## Searching crystals that contain silicon for a target minimum direct gap

The question is which of 11 crystals that contain silicon has a minimum direct gap of 4.94 eV, within 0.20 eV. We calculate the minimum direct gap one candidate at a time with SCAN in VASP 6.6.1. The crystal structures had been relaxed beforehand with PBEsol.

For reference, the known values of mean atomic mass are:

```
candidate,structure,mean atomic mass (u)
SiGeO4,Cmmm,27.45
SiSnSe4,C2,77.11
Si2PbN4,Cc,45.63
Zr3SiO8,P2/m,35.81
Ru4Si3Ge,R3,70.15
Si3N4,I-43d,20.04
Si6SnC7,R3m,26.52
SiGeSnSe6,P2,77.03
ZrHfSi2O8,I-4m2,37.82
SiGe2SnO8,Cmm2,35.00
Si2GeSnO8,Pmmm,31.29
```

Earlier work on crystals that contain silicon gives a useful rule of thumb: higher mean atomic mass, mostly smaller minimum direct gap. That is what steers the next pick.

Our first run is on Zr3SiO8, which gives 3.20 eV.

The result is below target, so a lower mean atomic mass is called for. Si6SnC7 has 26.52 u and comes out at 2.51 eV.

The result for Si6SnC7 moved away from the target, against the rule of thumb, so mean atomic mass is clearly not the whole story. We carry on. Since the value is too low, we try Si3N4, which has a lower mean atomic mass of 20.04 u. Result: 4.87 eV.

The search is done, since this crystal is the match. Total: three runs.